The question was what thickness of a film with (10-10) faces brings the minimum direct gap of CdTe (wurtzite) to 1.24 eV, give or take 0.03 eV. I searched for the answer with PBEsol in GPAW. The settings available to me are 4, 7.9, 11.9 and 15.9 Å, and nothing in between.

My first run, at 7.9 Å, gave 1.40 eV. That is too high, and from one run I couldn't tell which way to go, so I tried 11.9 Å next. It gave 1.25 eV. Close enough to the target, so I stopped here.